Problem: at which pressure does the refractive index at 193 nm of Kr (fcc) reach 1.92, within 0.02? We answer this with LDA calculations in Elk. The crystal structures used here had previously been relaxed with HSE06+D3. Calculations are available only at the following settings: 0, 2, 4, 6 and 8 GPa.

We begin at 4 GPa and obtain 1.88. Because the result is too low and one run gives no direction, we add a run at 0 GPa, which yields 1.61. The value moved away from the target. Going to the other side, to 6 GPa, yields 1.93. Here the result meets the target within the tolerance, and the search is complete after three runs.